The aim is to find, among 9 crystals that contain germanium, one with a band gap of 1.5 eV to within 0.1 eV. I compute the band gap for one candidate at a time using PBEsol in GPAW 26.7.0 with local orbitals. Before these calculations, I relaxed the crystal structures with a different method, PBE. Each candidate's mean atomic mass is known in advance, as listed in the following table.

| candidate | mean atomic mass (u) |
|---|---|
| Au2GeP2 (Cmcm) | 105.7 |
| SiGe (Cm) | 50.4 |
| TiGe2SnO6 (R3m) | 40.8 |
| Hf2GeO6 (Immm) | 58.4 |
| Pt2SiGe (Pmn2_1) | 122.7 |
| Ge3N4 (I-43d) | 39.1 |
| Ti2GeO6 (C222) | 29.4 |
| SiGeSn2O8 (Cmmm) | 38.8 |
| GeSnPbC (P3m1) | 102.6 |

Since earlier results for crystals that contain germanium mostly pair a higher mean atomic mass with a smaller band gap, I use the mean atomic mass to pick which candidate to try.

I start with SiGe, whose band gap comes out as 0.5 eV. Too low. A crystal with a lower mean atomic mass comes next, namely Ti2GeO6 at 29.4 u, which gives 3.5 eV. A straight line through the last two results puts the target at a mean atomic mass of about 43.4 u. Of the remaining candidates, TiGe2SnO6 (40.8 u) comes closest and gives 1.3 eV. Drawing a straight line through the two most recent results, I place the target at a mean atomic mass of about 39.8 u. Among those left, Ge3N4 (39.1 u) lies nearest and gives 1.5 eV. The value agrees with 1.5 eV within the tolerance, so this crystal is the answer to the search.